**Search over biaxial strain in the (100) plane for the density of BaTiO3 (P4mm)**

The question was at which biaxial strain in the (100) plane the density of BaTiO3 (P4mm) reached 6.018 g/cm³, within 0.010 g/cm³. It was answered with CHGNet 0.3.0+D3(BJ) calculations in the chgnet package. Runs were available for -1.5, -0.75, 0, +0.75 and +1.5 %, and only for these.

A first run was made at +0.75 %. It gave 5.854 g/cm³. -0.75 % was run next and gave 5.960 g/cm³. It lay on the side indicated by physics, since stretching a crystal usually lowers its density and the value so far had been too low.

A straight line through the last two runs reached the target at about -1.57 %. The nearest available setting was -1.5 %, which gave 6.013 g/cm³. Since this met the target within the tolerance, the search was complete after three runs.